We look for the pressure at which CsCuCl3 (P6_3/mmc) has a volume per atom of 25.570 Å³. A deviation of up to 0.100 Å³ is accepted. Each run is a CHGNet 0.3.0 calculation with the chgnet package. Only the settings 0, 0.5, 1, 1.5 and 2 GPa are available for runs.

The first run, at 0 GPa, gives 27.871 Å³.

The search stands at a value that is too high. It is known that pressure lowers the volume per atom. Following that, the next setting is 1 GPa. It gives 26.156 Å³.

A linear estimate from the last two points puts the target near 1.34 GPa. We run 1.5 GPa, the closest setting. It gives 25.590 Å³.

That is close enough to 25.570 Å³. We stop after three runs.

Below is a record of each run. The first row is the first run made.

| pressure (GPa) | volume per atom (Å³) |
|---|---|
| 0 | 27.871 |
| 1 | 26.156 |
| 1.5 | 25.590 |